Adjusting the biaxial strain in the (0001) plane to reach a set density of states near the Fermi level in V3Sb2 (R-3m)

At which biaxial strain in the (0001) plane does the density of states near the Fermi level of V3Sb2 (R-3m) come to 0.94 states/eV per atom, within 0.01 states/eV per atom? This was determined from PBE calculations performed in VASP. Runs are available at -2, -1, 0, +1 and +2 % and at no other settings.

An initial calculation at 0 % returned 0.87 states/eV per atom.

The value is too low, and one point alone does not indicate the direction of the trend. A second run at +1 % gave 0.91 states/eV per atom.

A linear estimate based on the last two runs places the target near +1.7 %. We therefore calculated at +2 %, the closest available setting, and obtained 0.95 states/eV per atom.

This meets the target: at +2 %, the value is 0.95 states/eV per atom, reached after three runs.